The task is to pick out, from 13 films that contain gallium, a crystal whose band gap is 0.90 eV within 0.08 eV. Candidates are run one after another with PBEsol in VASP.

Previously calculated mean nearest-neighbour distance per candidate:

| candidate | crystal structure | film | mean nearest-neighbour distance (Å) |
|---|---|---|---|
| GaIn(001) | – | 9 Å, Ga at the surface | 2.9754 |
| GaAgO2(110) | I-42d | 3.6 Å | 1.9283 |
| GaTlAsP(11-20) | R3m | 4.1 Å | 2.3976 |
| Al2Ga3P5(11-20) | R3m | 3.9 Å | 2.2870 |
| AlGaS3(001) | C2/m | 6.8 Å | 2.2409 |
| AlGa3Sb4(010) | Cm | 8.7 Å | 2.6448 |
| GaN(110) | zinc blende | 6.4 Å | 1.8842 |
| GaInN2(010) | Cm | 8.4 Å | 1.9604 |
| Ga3InSbAs3(010) | Cm | 8.3 Å | 2.4924 |
| Ga2InP3(11-20) | P3m1 | 5.9 Å | 2.3663 |
| SrLaGaO4(100) | I4mm | 5.8 Å | 2.0761 |
| Ga4InAs2P3(11-20) | R3m | 6.0 Å | 2.3779 |
| GaInBi2(001) | P-4m2 | 9.6 Å | 2.9757 |

Earlier results for films that contain gallium show that those with a larger mean nearest-neighbour distance mostly have a smaller band gap. Used this to choose the next candidate.

First candidate: GaN(110), band gap 1.64 eV.

Too high, so next a crystal with a larger mean nearest-neighbour distance: AlGaS3(001) (mean nearest-neighbour distance 2.2409 Å), which gives 1.92 eV.

Against the rule of thumb, AlGaS3(001) ends up further from the target. Evidently the mean nearest-neighbour distance alone does not decide it. Continuing the search. Going to a larger mean nearest-neighbour distance because the value is too high: AlGa3Sb4(010), mean nearest-neighbour distance 2.6448 Å, result 0.56 eV.

From a linear estimate the target should lie at a mean nearest-neighbour distance of about 2.5438 Å. The nearest candidate still untried is Ga3InSbAs3(010), at 2.4924 Å, which gives 0.90 eV.

This crystal meets the target of 0.90 eV. Search ended after four runs.